Setting the lattice parameter c of GaBN2 (R3m) by varying the pressure

Sought: the pressure that brings the lattice parameter c of GaBN2 (R3m) to 14.01 Å, within 0.01 Å. Each run uses LDA in CP2K. Only the settings 0, 5, 10 and 20 GPa are available for calculation, and no values in between can be run.

Starting at 10 GPa, the result is 14.11 Å.

It is known that pressure usually shortens the lattice parameters. Because the current value is too high, the next run used 20 GPa and obtained 14.01 Å.

That result is within the tolerance, and the search stops after two runs.